Finding the pressure at which SnSiO4 (P2_1/c) reaches a target lattice parameter c

At what pressure is the lattice parameter c of SnSiO4 (P2_1/c) 5.3896 Å, to within 0.0050 Å? We find out with rigid-ion Morse calculations in LAMMPS. Runs are possible only at 0, 2.5, 5 and 7.5 GPa.

Starting at 0 GPa, the calculation returns 5.4237 Å. The current result is too high. It is known that pressure usually shortens the lattice parameters. This points to 5 GPa, which gives 5.3768 Å. A linear estimate places the target at about 3.6 GPa. Since 2.5 GPa is the nearest available setting, the next run uses it and gives 5.3994 Å. The search ends without a match. The target of 5.3896 Å lies between the results for 2.5 GPa and 5 GPa, two neighbouring settings, yet both miss by more than the tolerance. 2.5 GPa comes closest and gives 5.3994 Å. Linear interpolation puts the target at about 3.6 GPa.

In order of execution, the runs are as follows.

| pressure (GPa) | c (Å) |
|---|---|
| 0 | 5.4237 |
| 5 | 5.3768 |
| 2.5 | 5.3994 |